At which pressure does the lattice parameter c of MnO2 (P4_2nm) attain 2.838 Å, within a tolerance of 0.002 Å? This question is addressed by r2SCAN calculations in the unnamed code. In the present work, only the settings 0, 4, 8 and 12 GPa were accessible to calculation.

The first run, at 4 GPa, gives 2.847 Å. The value obtained so far is too high. Since pressure usually shortens the lattice parameters, the next run used 12 GPa, which gave 2.827 Å. From a linear estimate through the last two points, the target is expected near 7.6 GPa. We therefore run at 8 GPa, the closest available setting, and obtain 2.837 Å. This value lies within the tolerance, and the search therefore ends after three runs.